### Finding the biaxial strain in the (001) plane at which Zn2HgSn3P6 (P-4m2) reaches a target strain normal to the plane

To find the biaxial strain in the (001) plane at which the strain normal to the plane of Zn2HgSn3P6 (P-4m2) is -1.47 %, within 0.30 %, I ran a series of calculations with PET-OMat-S in UPET. I should add that I can only run the calculations at -3, -1.5, +1.5 and +3 % and at nothing in between.

My starting point was +3 %, and the result there was -3.01 %.

The value so far was too low, and since a crystal that is stretched in a plane usually gets thinner across it, the next setting had to lie on the side that corrects this. I chose +1.5 %, which gave -1.47 %. Since this lies within the tolerance, the search was complete after two runs.